Choosing the thickness of a hydrogen-capped film with (100) faces for SiGe (Pnma) to reach a set electron affinity

The question here is at which thickness of a hydrogen-capped film with (100) faces the electron affinity of SiGe (Pnma) reaches 3.87 eV, within 0.01 eV. We answer it with PBE calculations in GPAW 26.7.0. Only the settings 9.8, 13.1, 16.3 and 19.6 Å were available for the runs.

We begin at 9.8 Å, which yields 3.81 eV. Since the value from the first run is too low and that run already used the end of the range, every remaining candidate lies on one side. The next candidate, 16.3 Å, gives 3.89 eV. The values at 9.8 Å and 16.3 Å lie on opposite sides of the target, so 13.1 Å is chosen next. The result is 3.87 eV. Since this matches the target of 3.87 eV within the tolerance, no further runs are needed.